**Screening crystals that contain magnesium by Fermi velocity**

From 12 crystals that contain magnesium, find one with a Fermi velocity of 10.65 ×10⁵ m/s, to within 0.40 ×10⁵ m/s. Candidates are calculated singly with AM05 in SIESTA 5.4.2.

Known mean nearest-neighbour distances of the candidates, from earlier calculations, are listed below.

\begin{tabular}{lrr}
\hline
candidate & structure & mean nearest-neighbour distance (Å) \\
\hline
MgSiAs2 & P3m1 & 2.396 \\
MgIn & CsCl type & 3.114 \\
MgGeAs2 & P3m1 & 2.474 \\
CaMg & R-3m & 3.477 \\
MgGeP2 & P3m1 & 2.364 \\
LiMg3 & Fm-3m & 3.028 \\
MgCu2Ge & Heusler & 2.636 \\
SrMg & CsCl type & 3.578 \\
MgMn & CsCl type & 2.768 \\
MgIn & P4/mmm & 3.163 \\
MgAg & CsCl type & 2.854 \\
LiMg & CsCl type & 2.963 \\
\hline
\end{tabular}

To choose the next candidate, use the trend seen earlier for crystals that contain magnesium: those with a larger mean nearest-neighbour distance mostly have a higher Fermi velocity.

First comes MgGeP2. Its Fermi velocity is 2.56 ×10⁵ m/s.

That is too low, so a crystal with a larger mean nearest-neighbour distance comes next: LiMg3, with a mean nearest-neighbour distance of 3.028 Å. It gives 10.38 ×10⁵ m/s.

After two runs, LiMg3 gives 10.38 ×10⁵ m/s and so meets the target of 10.65 ×10⁵ m/s.